## Looking through crystals of space group P-4m2 for a wanted volume per atom

Using PBEsol in VASP 6.6.1, calculate the volume per atom of 12 crystals of space group P-4m2 one by one until one comes to 31.93 Å³ within 0.90 Å³.

The table gives the mean atomic mass of every candidate, already known before the search.

| candidate | mean atomic mass (u) |
|---|---|
| Ca2Si3Pb3 | 98.3 |
| Mo2GeC | 69.1 |
| CdSnSe2 | 97.3 |
| Cd4Te3Se | 113.9 |
| Mg2Ag2SbAs | 76.8 |
| Ga2AsP | 61.3 |
| AlPN2 | 21.5 |
| Nb2Co3Ru3 | 83.2 |
| ZrTiCo2As2 | 67.8 |
| HgSnS2 | 95.9 |
| AlGa2SbP4 | 51.5 |
| Zr2HfSnO8 | 50.6 |

Within crystals of space group P-4m2, earlier results suggest that a higher mean atomic mass mostly means a larger volume per atom. Candidates picked with that in mind.

The first crystal calculated is Ga2AsP, giving 21.33 Å³.

Going to a higher mean atomic mass because the value is too low: HgSnS2, mean atomic mass 95.9 u, result 29.11 Å³.

A straight line through the last two results puts the target at a mean atomic mass of about 108.4 u. Nearest of those left is Cd4Te3Se, at 113.9 u, and it gives 32.65 Å³.

This is the crystal sought (target 31.93 Å³). Search stopped after three runs.